Among 11 crystals of three elements, one with a maximum zone-centre phonon frequency without LO shift of 445.1 cm⁻¹, within 10.0 cm⁻¹, was sought. Candidates were calculated one after another with PBE+D3(BJ) in CP2K. Each candidate's mean nearest-neighbour distance, as obtained in earlier calculations, is given in the following table.

```
candidate,structure,mean nearest-neighbour distance (Å)
AlInBi2,P-4m2,2.8148
Al2AsP,R3m,2.3869
Ca2ZnBi2,Ibam,2.9362
Ga2TeS2,I4/mmm,2.6713
SiGeSn2,P-4m2,2.6285
GeSn4C3,P-4m2,2.2797
Ca2Hg3Si,R-3m,3.0495
In4Sb3P,P3m1,2.7342
Ag2HgGe,F-43m,2.9049
B2PN,P-4m2,1.7295
LaAlTe3,I-4m2,2.8445
```

The search drew on earlier results for crystals of three elements, in which a larger mean nearest-neighbour distance mostly coincided with a lower maximum zone-centre phonon frequency without LO shift.

Candidate 1, In4Sb3P, gave a maximum zone-centre phonon frequency without LO shift of 291.2 cm⁻¹. Too low. A smaller mean nearest-neighbour distance was sought, and SiGeSn2, at 2.6285 Å, gave 322.1 cm⁻¹. From the last two points, a straight line gave about 2.2078 Å for the mean nearest-neighbour distance at the target. GeSn4C3, with 2.2797 Å, was nearest among those left and gave 554.9 cm⁻¹. Linear estimate of the mean nearest-neighbour distance at the target: about 2.4442 Å. Nearest remaining candidate: Al2AsP (2.3869 Å). Result: 425.8 cm⁻¹. The search, aimed at 445.1 cm⁻¹, stopped with no candidate left to try in the indicated range. The data collected and the rule guiding the search put the mean nearest-neighbour distance of the wanted crystal between 2.2797 Å and 2.3869 Å. The closest value obtained was 425.8 cm⁻¹, for Al2AsP.